Question: which of 10 crystals that contain mercury reaches a mean nearest-neighbour distance of 2.65 Å, within 0.04 Å? I compute candidates one by one using PBE in SIESTA 5.4.2. The mean atomic mass is already known for each candidate, as listed below.

| candidate | mean atomic mass (u) |
|---|---|
| ZrHgH6 (R-3m) | 37.23 |
| AlGaHg2S4 (I-4) | 78.27 |
| LaHg (CsCl type) | 169.75 |
| ZnCu4HgSi2Se8 (C2) | 75.51 |
| Zn2HgSn (F-43m) | 112.52 |
| NaHgP (P4/nmm) | 84.85 |
| Cd3HgS4 (P-43m) | 83.26 |
| Hf2ZnHgO6 (R3) | 71.89 |
| ZnHg2Te2S (P3m1) | 125.64 |
| Ba2HgO3 (C2/c) | 87.21 |

For crystals that contain mercury, earlier results show mean atomic mass and mean nearest-neighbour distance mostly rising together: a higher mean atomic mass usually means a larger mean nearest-neighbour distance. I pick candidates accordingly. I start with NaHgP, which gives 2.81 Å. The result is above the target. Next is Hf2ZnHgO6, whose mean atomic mass is lower at 71.89 u. It gives 2.07 Å. A straight line through the last two results puts the target at a mean atomic mass of about 82.05 u. Of those left, Cd3HgS4 comes nearest (83.26 u), and it gives 2.56 Å. Search ended without a match. The results and the guiding rule point to a mean atomic mass between 83.26 u and 84.85 u, but none of the remaining candidates falls in that interval. Closest result: Cd3HgS4, with 2.56 Å.